For ZnS (zinc blende), we look for the pressure that gives a lattice parameter a of 5.3113 Å within 0.0050 Å. The lattice parameter a is calculated with Stillinger-Weber, using LAMMPS 22 Jul 2025. Runs can be done at 0, 1.5, 3 and 6 GPa, and at no other setting.

Run 1 is at 3 GPa and gives 5.3511 Å. The next run uses 6 GPa and gives 5.3141 Å. This choice follows from two facts: the value so far is too high, and pressure usually shortens the lattice parameters. This lies within the tolerance around the target, and the search is complete after two runs.